**The strain along [001] under uniaxial stress at which Mg2SiSnN4 (I-4) reaches a desired minimum direct gap**

At which strain along [001] under uniaxial stress does the minimum direct gap of Mg2SiSnN4 (I-4) reach 3.462 eV, within 0.005 eV? Calculations with HSE06@PBE in GPAW 26.7.0 answer this. The atomic positions and cell shapes are relaxed beforehand with PBE. Only the settings -1.6, -0.8, 0, +0.8 and +1.6 % are available for calculation.

The search opens at 0 % with a result of 3.510 eV. That is too high, and one run does not show which way to go, so we try -1.6 %. It gives 3.557 eV. A straight line through the last two runs reaches the target at about +1.63 %. The nearest available setting is +1.6 %, and it gives 3.461 eV. The value of 3.461 eV at +1.6 % meets the target, so we stop here, after three runs.